Setting the density of C11F7 (C2/m) through the choice of pressure

Which pressure gives C11F7 (C2/m) a density of 2.217 g/cm³, within 0.030 g/cm³? Runs with r2SCAN+D3(BJ) in the unnamed plane-wave code settle it. Only 0, 2, 4 and 8 GPa are available as settings for the runs.

A first calculation at 0 GPa yields 2.023 g/cm³.

So far the result is too low, and pressure raises the density. The search therefore moves to 2 GPa and obtains 2.231 g/cm³.

That meets the target 2.217 g/cm³ within the tolerance. Search complete after two runs.